At which share of Sb replaced by As does the volume per atom of Al2GaInSb4 (Pm) come to 27.0 Å³, within 0.2 Å³? Calculations with PBEsol in VASP are used to answer this. Calculations are available only at the following settings: 0, 25, 50 and 75 %.

A first calculation at 25 % gives 28.8 Å³. The value is too high. As a single run gives no direction, a second is made at 0 %, giving 30.4 Å³. The last two runs, joined by a straight line, point to about 53 %. The nearest setting that can be used is 50 %, giving 27.1 Å³. As this falls within the tolerance, the search is complete.